**Locating the pressure at which NaIO4 (I4_1/a) attains a prescribed minimum optical phonon frequency**

For NaIO4 (I4_1/a), the aim is to find the pressure at which the minimum optical phonon frequency comes to 96.0 cm⁻¹ within 0.8 cm⁻¹. Calculations with PBE, carried out in Quantum ESPRESSO 7.5, settle the matter. At our disposal are runs at the settings 0, 3, 6 and 12 GPa and at no others, and it is within this set that the answer has to be found.

A first calculation at 12 GPa yields 101.3 cm⁻¹. The search began at an end of the available settings, where the result proved too high. With every remaining option on the opposite side, the natural next step was 3 GPa, and it produced 92.1 cm⁻¹.

Drawing a straight line through the last two points, one expects the target near 6.8 GPa. The run at 6 GPa, the nearest setting to this, yields 96.2 cm⁻¹. With this value inside the tolerance, the search comes to an end.